To find the pressure at which Si2N2O (Cmc2_1) attains a band gap of 5.646 eV, within 0.030 eV, we performed a series of PBE+D3(BJ) calculations with GPAW 26.7.0. Structural relaxation had been carried out separately with PBEsol before the properties were computed. Since runs are possible only at 0, 4, 8 and 12 GPa, the answer is restricted to these values.

The first calculation, at 0 GPa, gives 5.181 eV.

The opening run used an extreme setting and fell short of the target. This left settings on only one side to test, so 4 GPa was tried next and yielded 5.463 eV.

A straight line through the last two results reaches the target at about 6.6 GPa. The nearest available setting is 8 GPa, which gives 5.635 eV.

The run at 8 GPa meets the target with a value of 5.635 eV, concluding the search after three runs.